## Search over share of B replaced by Sn for a target lattice parameter a of BP (wurtzite)

Runs with GFN1-xTB in tblite were carried out on BP (wurtzite) to find the share of B replaced by Sn that gives a lattice parameter a of 3.287 Å, within 0.004 Å. The runs are limited to 0, 2.78, 4.17 and 6.25 %, and no other settings can be calculated.

A first run was made at 2.78 %, giving 3.257 Å. A second run at 0 % was needed, because the value was too low and one run alone gives no direction. It yielded 3.220 Å. A linear estimate from the last two runs places the target near 5.0 %. The closest available setting is 4.17 %, where 3.275 Å was obtained. Since the last step moved in the right direction but fell short, a run further on, at 6.25 %, was made and gave 3.296 Å. No available setting meets the tolerance. The results for the neighbouring settings 4.17 % and 6.25 % enclose the target of 3.287 Å, and the closer of the two is obtained with 6.25 %, at 3.296 Å. Linear interpolation between them places the target at about 5.4 %.